This section determines the biaxial strain in the (0001) plane at which the volume per atom of SnS2 (R-3m) reaches 22.9 Å³, within 0.1 Å³, using rev-vdW-DF2 calculations in CP2K. Calculations are available only at the settings -1.6, -0.8, 0, +0.8 and +1.6 %.

A first calculation at 0 % yields 23.2 Å³.

The value obtained so far is too high. Since stretching a crystal usually gives it more volume, the next run uses -0.8 %, which gives 23.1 Å³.

A linear estimate from the last two results places the target near -2.40 %. The closest setting available, -1.6 %, yields 22.9 Å³.

This is within the tolerance, and the search ends after three runs.